The target is a density of 3.490 g/cm³ for ScP (rock salt), within 0.020 g/cm³, and the setting to find is the pressure. The runs used PBEsol in Quantum ESPRESSO 7.5. The setup allows runs at 0, 4, 8, 12 and 16 GPa and at no other settings.

I started at 4 GPa, which gives 3.619 g/cm³. The value so far is too high. Since pressure raises the density, the next run was 0 GPa, which gave 3.492 g/cm³. This meets the target of 3.490 g/cm³ within the tolerance, and the search stops after two runs.